Among 12 crystals of space group P-6m2, a crystal with a volume per atom of 25.20 Å³ (tolerance 1.00 Å³) was sought. Each candidate was calculated in turn with PBE in VASP.

Known values of the mean atomic mass for the candidates are tabulated below.

| candidate | mean atomic mass (u) |
|---|---|
| ZrH4 | 19.1 |
| ZrIn2Te2 | 115.2 |
| InBiO | 113.3 |
| GaIn3SbN | 91.7 |
| W3Mo2 | 148.7 |
| Zn3BH3 | 30.0 |
| ScGa3Te | 76.3 |
| Zr2Br3Cl | 76.3 |
| Sc | 45.0 |
| Sr4TmSi | 91.2 |
| ScSbS3 | 52.6 |
| Ti5Si | 44.6 |

The candidates were ordered using a trend found in earlier results for crystals of space group P-6m2: those with a higher mean atomic mass mostly had a larger volume per atom. The first candidate was GaIn3SbN, with a volume per atom of 36.74 Å³. The value was above the target. ScSbS3 followed, with a lower mean atomic mass of 52.6 u, and yielded 23.26 Å³. With the result too low, the search moved to a higher mean atomic mass: ScGa3Te (76.3 u), which gave 24.31 Å³. The result met the target of 25.20 Å³ within the tolerance, so this was the crystal being sought.